# Crystals that contain oxygen: search for a given minimum direct gap

Among 11 crystals that contain oxygen, we looked for a minimum direct gap of 4.193 eV to within 0.100 eV, calculating one candidate at a time with MS2 in VASP. Before these calculations, all structures had already been relaxed with PBEsol.

Each candidate's mean atomic mass was available before the search:

```
candidate                  mean atomic mass (u)
ZrTiO4 (Cmmm)                              33.8
LaAlO3 (cubic perovskite)                  42.8
HfSn3O8 (Pmmm)                             55.2
MgZn2O3 (Imm2)                             33.8
MgCd3Sn2O8 (Pm)                            51.9
SnSiO4 (P2)                                35.1
Lu2Ti2O7 (Fd-3m)                           50.7
YAgSeO (R3m)                               72.9
Yb2Ti2O7 (Fd-3m)                           50.3
Si4GeSnO12 (C2)                            27.5
AgTcO4 (I4_1/a)                            44.8
```

Earlier results for crystals that contain oxygen showed that those with a higher mean atomic mass mostly have a smaller minimum direct gap. This guided the choice of candidates. The search began with HfSn3O8. Its minimum direct gap was 1.303 eV. This was too low, so a crystal with a lower mean atomic mass came next: Si4GeSnO12, whose mean atomic mass is 27.5 u. It gave 4.135 eV. This was the crystal we were looking for, so the search ended after two runs.